To find a shear modulus of 59 GPa within 5 GPa among 15 crystals of space group P-3m1, we calculated the candidates one at a time with PBE in SIESTA.

The mean nearest-neighbour distance of every candidate is already known from earlier calculations:

| candidate | mean nearest-neighbour distance (Å) |
|---|---|
| BaCd2As2 | 2.8836 |
| SrMg2Bi2 | 3.0784 |
| CsAu3O2 | 2.3606 |
| Hf2TiCN2 | 2.2373 |
| Cs4In3TlI8 | 3.6599 |
| KTlCl2 | 3.1797 |
| KTlBr2 | 3.3240 |
| ZnPtGe2 | 2.5958 |
| NaLiTa2O4 | 2.1766 |
| BaCd2Sb2 | 3.0388 |
| Li2ZrN2 | 2.1323 |
| Ta2Mo | 2.7826 |
| ReMoP2 | 2.4521 |
| CdSn2S3 | 2.8497 |
| Si2Ge | 2.3922 |

Since earlier results for crystals of space group P-3m1 show a larger mean nearest-neighbour distance mostly going with a lower shear modulus, the search follows that pattern when choosing candidates.

The search begins with Cs4In3TlI8, at 4 GPa. That is too low, so next comes a crystal with a smaller mean nearest-neighbour distance: SrMg2Bi2, at 3.0784 Å. It gives 23 GPa. Since that is too low, we pick Ta2Mo, whose mean nearest-neighbour distance is smaller at 2.7826 Å. Its result is 62 GPa. So this is the crystal we were looking for.